Candidate search by volume per atom across crystals of space group P4mm

Using GPAW 26.7.0 with PBE, 12 crystals of space group P4mm are screened one at a time for a volume per atom of 10.88 Å³, within 0.60 Å³.

Each candidate's mean atomic mass is available beforehand, as listed here.

| candidate | mean atomic mass (u) |
|---|---|
| Zr2Ge2PF | 63 |
| FeCo2Pd | 70 |
| ZrHfPb2O6 | 78 |
| Ca2Hg2SbAs | 113 |
| YScAl2N4 | 30 |
| Sr2ZrTiO6 | 41 |
| MnZnNiSn | 74 |
| Al2CuRh | 55 |
| Au4SbAs | 164 |
| ZrNbZn2 | 79 |
| LaYAu2Bi4 | 182 |
| Zr2Ge2PI | 81 |

For crystals of space group P4mm, earlier results link a higher mean atomic mass to a larger volume per atom in most cases. The choice of candidates follows that trend.

Zr2Ge2PF was calculated first and gives 17.22 Å³. With the result too high, the search moves to YScAl2N4, whose mean atomic mass is 30 u, a lower value. It yields 11.19 Å³. That matches the target of 10.88 Å³, and the search ends after two runs.